The search covers 10 crystals of space group Pmm2, and ends when a candidate with a band gap of 3.6 eV, within 0.1 eV, is found. Each G0W0@PBE calculation is done in VASP 6.6.1. Before these calculations, the structures had been relaxed using r2SCAN. Each candidate's mean atomic mass is available beforehand and is given in the table.

```
candidate   mean atomic mass (u)
AlGa2InSb4                  96.0
GaIn3As2P2                  78.2
AlIn5P6                     65.6
Al4As3P                     45.5
Al3InAsP3                   45.5
Si4Ge3Sn                    56.1
Al4SbAs3                    56.8
BaCaTi2O6                   36.9
YAgTeS                      89.1
GaInAsP                     72.6
```

Among crystals of space group Pmm2, a higher mean atomic mass has mostly gone with a smaller band gap in earlier results. The search uses this to pick the next candidate.

The search starts with Al3InAsP3, which gives 2.0 eV. As the result is too low, the search moves to a lower mean atomic mass, choosing BaCaTi2O6 (36.9 u). This gives 3.5 eV. The search is complete after two runs, as this is the crystal sought.